# Finding the biaxial strain in the (0001) plane at which MgAlInO4 (R3m) reaches a chosen density

The aim here is to find the biaxial strain in the (0001) plane at which the density of MgAlInO4 (R3m) reaches 4.779 g/cm³, within 0.007 g/cm³. This is done with calculations using MACE-MPA-0 in MACE. It should be kept in mind that runs are possible only at -0.8, 0, +0.8 and +1.6 %.

A first run is made at 0 %, and it gives 4.730 g/cm³. Because stretching a crystal usually lowers its density, and the value at this point is too low, it makes sense to move to -0.8 %. This run gave 4.776 g/cm³. Since this lies within the tolerance, no further runs are needed.